This part records a search among 12 crystals that contain titanium for a bulk modulus of 168.13 GPa, within 6.00 GPa. Each candidate was calculated on its own with PET-OMat-S in UPET. The table below lists the formation energy of each candidate, taken from earlier calculations.

```json
[
  {"candidate": "TiCo6Si2Ge4", "structure": "P-6m2", "formation energy (eV/atom)": -0.3847},
  {"candidate": "Ti4C3N", "structure": "Pm-3m", "formation energy (eV/atom)": -1.1347},
  {"candidate": "TiTaSi2", "structure": "Pmc2_1", "formation energy (eV/atom)": -0.6178},
  {"candidate": "TiNiSiGe", "structure": "Pm", "formation energy (eV/atom)": -0.3778},
  {"candidate": "HfTiTa2Si4", "structure": "Pmmm", "formation energy (eV/atom)": -0.3494},
  {"candidate": "Ti3Al3Ru2", "structure": "Pmm2", "formation energy (eV/atom)": -0.4853},
  {"candidate": "HfTiC2", "structure": "P6_3mc", "formation energy (eV/atom)": -0.3973},
  {"candidate": "TiAl3", "structure": "Cu3Au type", "formation energy (eV/atom)": -0.3765},
  {"candidate": "Ti4AlCN4", "structure": "R3m", "formation energy (eV/atom)": -1.4039},
  {"candidate": "SrTi2Si2", "structure": "P-3m1", "formation energy (eV/atom)": -0.1987},
  {"candidate": "ZrTi2V2N5", "structure": "Cm", "formation energy (eV/atom)": -1.4413},
  {"candidate": "TiCoCuRu", "structure": "P4mm", "formation energy (eV/atom)": -0.1369}
]
```

Earlier results show that, among crystals that contain titanium, a higher formation energy mostly goes with a lower bulk modulus. This guided which candidate I tried next.

1. For the first candidate, ZrTi2V2N5, I obtained 246.27 GPa.
2. The value lies above the target, so I went on to TiTaSi2, whose formation energy is higher (-0.6178 eV/atom). It gave 174.07 GPa.

This crystal is the one I was looking for, so the search ends here.